We look for the biaxial strain in the (001) plane at which ZrPtSi2 (Pmn2_1) has a density of 8.988 g/cm³, within 0.020 g/cm³. The runs use MACE-MPA-0 in MACE. The calculations are restricted to the settings -1.2, 0, +1.2 and +2.4 %.

The search begins at 0 %, where the value is 9.046 g/cm³. The last result is too high, and stretching a crystal usually lowers its density. Accordingly, +1.2 % is tried next. It yields 8.945 g/cm³. Between 0 % and +1.2 % there is no further setting, and the target 8.988 g/cm³ falls between their results. Neither is within the tolerance. The best available setting is +1.2 %, which gives 8.945 g/cm³. Interpolating linearly gives an estimate of about +0.7 %.